This section asks what pressure brings the lattice parameter c of ZrTi6PtSi8 (Pm) to 12.81 Å. A tolerance of 0.01 Å applies, and the calculations use PBEsol in VASP 6.6.1. Runs can be carried out at 0, 2.5, 5 and 7.5 GPa, and at no other setting.

At 5 GPa, the first calculation gives 12.71 Å. So far the value is too low. The relevant fact is that pressure usually shortens the lattice parameters. Accordingly, 0 GPa is tried next. Its result is 12.90 Å.

Drawing a straight line through the two latest points places the target near 2.4 GPa. The run is made at 2.5 GPa, the nearest available setting, and gives 12.81 Å. The target of 12.81 Å is thus met within the tolerance. The search ends after three runs.